At which strain along [110] under uniaxial stress does the transverse strain of V2Se8I (I422) reach -0.36 %, within 0.03 %? PBE calculations in GPAW 26.7.0 are used to find out. Runs are available only at -1.5, -0.75, +0.75 and +1.5 %.

We begin at -0.75 % and obtain 0.21 %.

Because a crystal that is stretched in one direction usually shrinks across it, a value that is too high calls for a move toward +1.5 %. That run gives -0.34 %. This meets the target of -0.36 % within the allowed deviation. No further runs are needed.